The task is to find the biaxial strain in the (10-10) plane at which Si3Ge (P3m1) has a strain normal to the plane of 1.32 %, within 0.10 %. I use Tersoff in LAMMPS 22 Jul 2025 for the calculations. Keep in mind that the calculations cover just -2, -1, +1 and +2 %. Values in between were not computed.

Starting at -1 %, I obtain 0.64 %. The current result is too low. I use the fact that a crystal that is stretched in a plane usually gets thinner across it to choose the side, and run -2 %. The result is 1.30 %. That is within the tolerance, which ends the search.